Calculations with PBE, run in PySCF 2.15.1, can tell us at which biaxial strain in the (110) plane the band gap of BN (zinc blende) comes to 4.46 eV, within a tolerance of 0.02 eV. Before these calculations, each structure was relaxed with another method, PBEsol. The calculations can only be carried out at a fixed set of settings, namely 0, +1, +2 and +3 %.

At 0 %, the starting point, the result is 4.57 eV. The first run already used a setting at one end of the available range, and its result came out too high. That leaves only settings on one side to try, so the next run uses +2 %. It gives 4.36 eV.

The last two points, joined by a straight line, suggest about +1.0 %. So the next run is at +1 %, the nearest setting, with a result of 4.46 eV. With this, the target of 4.46 eV is met within the tolerance, and no further runs are needed.